Calculations with HSE06 in VASP are used to find the biaxial strain in the (001) plane that brings the minimum direct gap of Zn2HgSn3P6 (P-4m2) to 0.82 eV, within 0.02 eV. The geometries used here had been relaxed with PBE. Calculations are available only at the following settings: -3, -1.5, 0, +1.5 and +3 %.

The run at -3 % comes first and gives 0.90 eV. Because the first setting lay at the limit of the range and the value came out too high, only one side is left to search. The run at 0 % gives 0.76 eV.

By a linear estimate, the target lies at about -1.3 %. The next run uses the nearest available setting, -1.5 %, and gives 0.83 eV. This is within the tolerance, which ends the search after three runs.

The table lists each of these runs in sequence.

| strain (%) | minimum direct gap (eV) |
|---|---|
| -3 | 0.90 |
| 0 | 0.76 |
| -1.5 | 0.83 |